Target for TiFe2BiO6 (R3): density of 6.705 g/cm³, tolerance 0.007 g/cm³. The setting varied is biaxial strain in the (0001) plane. Calculations use PBEsol in VASP. Only 0, +1, +2 and +3 % are open for calculation.

At +1 % the result is 6.796 g/cm³.

As stretching a crystal usually lowers its density, a value that is too high calls for a step toward +3 %. That run gives 6.704 g/cm³.

That meets the target of 6.705 g/cm³ within tolerance. Search closed after two runs.